The bulk modulus is calculated with PBE in VASP 6.6.1 for one candidate at a time, until one of 9 crystals that contain niobium gives 198.99 GPa within 5.00 GPa. From previous calculations, the volume per atom is available for each candidate. These values are given below.

```json
[
  {"candidate": "TiNbC2", "structure": "P4/mmm", "volume per atom (Å³)": 10.8},
  {"candidate": "TaNb2AlW4", "structure": "P4/mmm", "volume per atom (Å³)": 16.8},
  {"candidate": "ZrNbC2", "structure": "P4/mmm", "volume per atom (Å³)": 12.1},
  {"candidate": "TaNbP4", "structure": "Cm", "volume per atom (Å³)": 16.1},
  {"candidate": "Ta2Nb2CN3", "structure": "P4/mmm", "volume per atom (Å³)": 10.9},
  {"candidate": "Sc2TaNbN4O2", "structure": "Amm2", "volume per atom (Å³)": 16.5},
  {"candidate": "NbNi3", "structure": "Cu3Au type", "volume per atom (Å³)": 12.5},
  {"candidate": "NbAl2Ni", "structure": "I-4m2", "volume per atom (Å³)": 14.8},
  {"candidate": "NbGaO4", "structure": "Cmmm", "volume per atom (Å³)": 11.3}
]
```

In choosing among the candidates, use is made of the observation that, for crystals that contain niobium, a larger volume per atom mostly goes with a lower bulk modulus.

The search starts with TaNbP4, for which 157.40 GPa is obtained. This is too low, so a crystal with a smaller volume per atom is taken next: NbAl2Ni, with 14.8 Å³. It gives 140.55 GPa. Contrary to the rule of thumb, NbAl2Ni lies further from the target, which shows that the volume per atom alone does not decide. The search goes on. Since the value is too low, NbNi3 is calculated next for its smaller volume per atom of 12.5 Å³. The result is 200.95 GPa. The crystal sought is thus identified after three runs.